The following question is considered: at which biaxial strain in the (001) plane is a volume per atom of 19.251 Å³ obtained for Cu2ZnSnS4 (I-4), within 0.020 Å³? It is answered by calculations with PBEsol in GPAW 26.7.0. The settings open to calculation are restricted to -2.4, -1.6, -0.8 and 0 %.

The search is begun at 0 %, where 19.497 Å³ is obtained. Because the current result is too high and stretching a crystal usually gives it more volume, the search proceeds to -0.8 %. The value found there is 19.383 Å³. A straight line drawn through the last two points meets the target at about -1.73 %. The next run is carried out at the nearest available setting, -1.6 %, with the result 19.264 Å³. This value lies within the tolerance of the target, so the search is concluded after three runs.

A summary of every run described so far is provided below, with the runs listed in the order in which they were made.

| strain (%) | volume per atom (Å³) |
|---|---|
| 0 | 19.497 |
| -0.8 | 19.383 |
| -1.6 | 19.264 |